You wanted to know at which biaxial strain in its plane WMoS4 (single layer) has a minimum direct gap of 2.20 eV, to within 0.03 eV. I ran HSE06 in VASP at several settings to find out. Relaxation of the structures was done earlier, with PBEsol. For the setting itself, the options are limited to 0, +1.5, +3 and +6 %.

First I tried 0 % and got 2.37 eV. After the first result came back too high at an end of the range, the search could only go one way. +3 % was next in line and returned 2.00 eV. A straight line through the last two runs reaches the target at about +1.4 %. The nearest setting available is +1.5 %, which gave 2.19 eV. This lands close enough to the target of 2.20 eV, and the search ended after three runs.